The aim is to find the biaxial strain in the (0001) plane at which Cs4CdNi3F12 (R-3m) has a mean nearest-neighbour distance of 2.2295 Å, to within 0.0010 Å. Runs are made with PBEsol in GPAW 26.7.0. Only the following settings can be run: 0, +1.2, +2.4 and +3.6 %.

Run 1 is at +1.2 %. It gives 2.2370 Å.
So far the result is too high. From physics we know that stretching a crystal usually moves its atoms apart. Following that, the next run is at 0 %, which gives 2.2295 Å.
This is within the tolerance, so the search stops here.